Target mean nearest-neighbour distance in crystals that contain niobium: candidate search

Which of 9 crystals that contain niobium has a mean nearest-neighbour distance of 2.652 Å, within 0.030 Å? The mean nearest-neighbour distance is calculated with r2SCAN in the unnamed plane-wave code for one candidate at a time. The table lists the mean atomic mass of each candidate, known beforehand.

```
candidate	structure	mean atomic mass (u)
Ta3Nb3Co4Cu2	I4/mmm	98.70
Ti3NbO8	Cm	30.37
NbWMo	P3m1	124.23
TaNb2P3	Amm2	76.61
TaNb3S8	Cmmm	59.68
Ti2NbGe6	C222	69.38
Nb3Ru2N5	R-3m	55.09
TiTaNb2	Heusler	103.66
Nb5B6	Cmmm	48.13
```

Earlier results for crystals that contain niobium show that those with a higher mean atomic mass mostly have a larger mean nearest-neighbour distance. This guides the choice of candidates.

Starting with Ti3NbO8, the calculation gives 1.874 Å. Below target. Ta3Nb3Co4Cu2, whose mean atomic mass is higher at 98.70 u, gives 2.656 Å. This crystal is the one sought. Search complete.